At what biaxial strain in the (10-10) plane is the mean nearest-neighbour distance of MoN (WC type) equal to 2.171 Å, within 0.001 Å? We answer with SevenNet-0 runs in SevenNet 0.13.0. We may compute the crystal at -3, -2, -1 and 0 % and at no other setting.

Run 1, at 0 %, gives 2.191 Å.

So far the result is too high, and stretching a crystal usually moves its atoms apart. This points to -2 %, which gives 2.171 Å. This is within the tolerance, and the search stops here, after two runs.